### Finding a crystal with a given transverse speed of sound among crystals of space group P-6m2 that contain oxygen

The search covers 10 crystals of space group P-6m2 that contain oxygen. The goal is a transverse speed of sound within 0.1 km/s of 2.9 km/s, computed with MACE-MPA-0 in MACE 0.3.16 for one candidate after another.

Each candidate's volume per atom is already available from earlier calculations, as shown here.

| candidate | volume per atom (Å³) |
|---|---|
| In2CdGeO6 | 13.8 |
| AlGaAg2O4 | 12.0 |
| Na2CdSnO4 | 15.4 |
| YGaIn2O6 | 13.6 |
| LiScO2 | 11.8 |
| Ga2CO | 12.3 |
| La2FeBiO6 | 16.4 |
| Ga2CuAgO4 | 12.0 |
| MgZnO2 | 11.5 |
| LuSc2AlO6 | 12.2 |

In earlier results on crystals of space group P-6m2 that contain oxygen, the transverse speed of sound was mostly lower for those with a larger volume per atom. This trend guides the choice.

1. The first candidate is In2CdGeO6, with a transverse speed of sound of 2.1 km/s.
2. The last result is below the target, so MgZnO2 follows, whose volume per atom of 11.5 Å³ is smaller. It yields 3.3 km/s.
3. A straight line through the two latest results reaches the target at a volume per atom near 12.3 Å³. Ga2CO has the closest volume per atom of the remaining crystals, 12.3 Å³, and yields 3.1 km/s.
4. The last two results, joined by a straight line, point to a volume per atom of roughly 13.1 Å³. Among those left, YGaIn2O6 is closest at 13.6 Å³, and its result is 2.8 km/s.

With this result, the crystal fits the target of 2.9 km/s, and no further candidates are needed. The search took four runs.